Our target is a maximum gap near the Fermi level of 1.1 eV, within 0.1 eV, among 13 silicon-doped crystals. Candidates are calculated one at a time with PBE in VASP.

Earlier calculations give the distance to the site's neighbours for every candidate, as summarised in the following table.

| candidate | crystal structure | defect | mean distance to neighbours (Å) |
|---|---|---|---|
| NiN2O6 | Pa-3 | Si-doped, cell of 36 atoms | 1.573 |
| GaN | zinc blende | Si-doped, cell of 32 atoms | 1.797 |
| Al2O3 | R-3 | Si-doped, cell of 40 atoms | 1.995 |
| AlGa2B2P5 | R3m | Si-doped, cell of 30 atoms | 2.327 |
| Cu3AsS4 | Pmn2_1 | Si-doped, cell of 32 atoms | 2.169 |
| AlGa2AsP2 | P3m1 | Si-doped, cell of 24 atoms | 2.420 |
| B2SbAs | P-4m2 | Si-doped, cell of 32 atoms | 2.061 |
| InAlN2 | P3m1 | Si-doped, cell of 36 atoms | 1.794 |
| AlGa4B3N8 | Pmm2 | Si-doped, cell of 32 atoms | 1.759 |
| Ga7As2P5 | R3m | Si-doped, cell of 42 atoms | 2.400 |
| Hf2SN2 | P6_3/mmc | Si-doped, cell of 30 atoms | 2.531 |
| Al2Ga3N5 | I-4m2 | Si-doped, cell of 50 atoms | 1.789 |
| Ga3AlAs4 | Amm2 | Si-doped, cell of 32 atoms | 2.439 |

We are guided by earlier results for silicon-doped crystals, in which a larger distance to the site's neighbours mostly came with a smaller maximum gap near the Fermi level.

1. The first candidate is Si-doped AlGa2B2P5, with a maximum gap near the Fermi level of 0.2 eV.
2. To bring the result up, we pick a crystal with a smaller distance to the site's neighbours, namely Si-doped Cu3AsS4 (2.169 Å), and obtain 1.2 eV.

This meets the target of 1.1 eV within the tolerance, so the search ends with this crystal.